**Screening crystals of two elements for a chosen maximum zone-centre phonon frequency without LO shift**

This part of the report searches 13 crystals of two elements for one with a maximum zone-centre phonon frequency without LO shift of 450.8 cm⁻¹, within 20.0 cm⁻¹, and the maximum zone-centre phonon frequency without LO shift of each candidate is calculated in turn with PET-MAD-S 1.6+D3(BJ) in UPET. Since the mean atomic mass is already available for every candidate, it is given in the following table.

| candidate | structure | mean atomic mass (u) |
|---|---|---|
| GaP | wurtzite | 50.3 |
| CsCl | rock salt | 84.2 |
| AuCl | wurtzite | 116.2 |
| RuAs2 | Pnnm | 83.6 |
| FeS2 | Pnnm | 40.0 |
| In2S3 | R-3m | 65.2 |
| MoS2 | R3m | 53.4 |
| InSb | wurtzite | 118.3 |
| MgC2 | C2/m | 16.1 |
| GaTe | R3m | 98.7 |
| InS | P-6m2 | 73.4 |
| PdO | P4_2/mmc | 61.2 |
| Sb2Se3 | R-3m | 96.1 |

Earlier results for crystals of two elements show that those with a higher mean atomic mass mostly have a lower maximum zone-centre phonon frequency without LO shift, and this trend was used to guide the choice of candidates. I started with In2S3, and its maximum zone-centre phonon frequency without LO shift comes out as 297.8 cm⁻¹. This is too low, so the next candidate should have a lower mean atomic mass: MoS2, with a mean atomic mass of 53.4 u, which gives 436.6 cm⁻¹. As this falls within the allowed deviation from 450.8 cm⁻¹, this crystal is the one that was sought, and the search stopped here.